For CaCoO2 (P4/mmm), the strain along [100] under uniaxial stress is varied until the transverse strain is within 0.070 % of -0.388 %. The runs use PET-OMat-S in UPET. Only the following settings can be computed: -2, -1, +1 and +2 %.

Starting at -2 %, the result is 0.773 %. The next run uses -1 % and gives 0.384 %. It was chosen because the value so far is too high and a crystal that is stretched in one direction usually shrinks across it. From a straight line through the two latest points, the target lies at about +1.0 %. At +1 %, the nearest setting, the result is -0.367 %. This is within the tolerance, and the search ends here.

The table lists the runs above in the sequence in which they were made.

| strain (%) | transverse strain (%) |
|---|---|
| -2 | 0.773 |
| -1 | 0.384 |
| 1 | -0.367 |